The question here is which of 9 crystals that contain boron has a minimum direct gap of 3.840 eV, within 0.100 eV. We calculate the minimum direct gap one candidate at a time with r2SCAN+rVV10 in the unnamed plane-wave code. Each candidate's volume per atom is already known from earlier calculations, and the table collects them:

\begin{tabular}{lr}
\hline
candidate & volume per atom (Å³) \\
\hline
AlGa2BN4 (Cm) & 9.7 \\
BN (R3m) & 8.8 \\
InB3N4 (Imm2) & 11.1 \\
YAlBN3 (P3m1) & 11.2 \\
AlB2N3 (R32) & 9.9 \\
AlGaBN3 (P3m1) & 9.2 \\
Al3B4N7 (Cm) & 10.7 \\
GaB2PN2 (Amm2) & 13.1 \\
AlB2N3 (Fmm2) & 10.0 \\
\hline
\end{tabular}

Earlier results for crystals that contain boron show that those with a larger volume per atom mostly have a smaller minimum direct gap, and we use this to guide the choice. Starting with AlGa2BN4, the minimum direct gap is 3.337 eV. With the value below the target, AlGaBN3 is tried next for its smaller volume per atom of 9.2 Å³. The result is 3.814 eV. This is the one, so we stop the search here.